This section searches 12 crystals of space group R-3 for a crystal with a static permittivity of 4.99, allowing a deviation of 0.60. Calculations with PBEsol in VASP 6.6.1 are carried out for one candidate after another.

The following table summarizes the band gap of the candidates, as obtained in earlier calculations.

```
candidate,band gap (eV)
CaTiO3,3.680
KAsF6,5.104
YAl3O6,4.989
ScInBi2O6,2.651
Ga2O3,2.669
RbAsF6,5.207
AlInO3,2.578
TeSO6,1.347
RbAlC2O6,4.621
VTlO3,1.301
NaNbO3,4.110
CaAl2SnO6,4.018
```

For crystals of space group R-3, earlier results show a general trend: where the band gap is larger, the static permittivity is mostly lower. This trend guides the choice.

For the first candidate, YAl3O6, the calculated static permittivity is 11.28.

Since the result is above the target, a crystal with a larger band gap is chosen next. This is RbAsF6, whose band gap is 5.207 eV, and its result is 5.29.

This crystal meets the target of 4.99 within the tolerance, and the search ends after two runs.